Target: a mean nearest-neighbour distance of 1.9738 Å for SrCu2O2 (I4_1/amd), within 0.0004 Å, reached by adjusting the biaxial strain in the (001) plane. Method: MACE-MPA-0, in MACE 0.3.16. Calculations are available only at the following settings: -1.6, -0.8, 0, +0.8 and +1.6 %.

The first run, at +0.8 %, gives 1.9755 Å.

A second run at 0 % is needed, as the value is too high and one point alone cannot show which way to go. It yields 1.9776 Å.

A linear estimate from the last two points puts the target near +1.45 %, so the run is made at +1.6 %, the closest setting available, and gives 1.9736 Å.

The result lies close enough to the target of 1.9738 Å, and the search stops after three runs.